Problem: find one of 13 crystals of space group Cmmm with a density of 10.114 g/cm³, allowing 0.200 g/cm³. Calculations use PET-OMat-S in UPET 0.3.1, one candidate at a time.

The mean atomic mass is already known for each candidate:

```
candidate,mean atomic mass (u)
Nb8N5,62.6
ZrCr3N4,37.9
Co3Pd2Si3Ge2,61.9
TaMn3Zn4,75.9
CoNi3O4,37.4
ScInN2,46.9
Fe7Pd,62.2
GaAu,133.3
YNi2Pt3,131.9
TaNb3P4,72.9
Sc3AlN4,27.2
CoAg,83.4
Zr2ZnInNi,84.3
```

Among crystals of space group Cmmm, a higher mean atomic mass mostly goes with a higher density, according to earlier results. The search uses this rule. A first calculation, for Co3Pd2Si3Ge2, yields a density of 7.489 g/cm³. This is too low, so a crystal with a higher mean atomic mass is tried next: Zr2ZnInNi, whose mean atomic mass is 84.3 u. It gives 7.593 g/cm³. The result falls short of the target. We therefore choose YNi2Pt3, whose mean atomic mass is higher (131.9 u), and obtain 13.332 g/cm³. The search for a crystal with 10.114 g/cm³ ends without a match. The rule and the results so far place the required mean atomic mass between 84.3 u and 131.9 u. No untried candidate has mean atomic mass in this range. The closest of the computed values was that of Zr2ZnInNi, namely 7.593 g/cm³.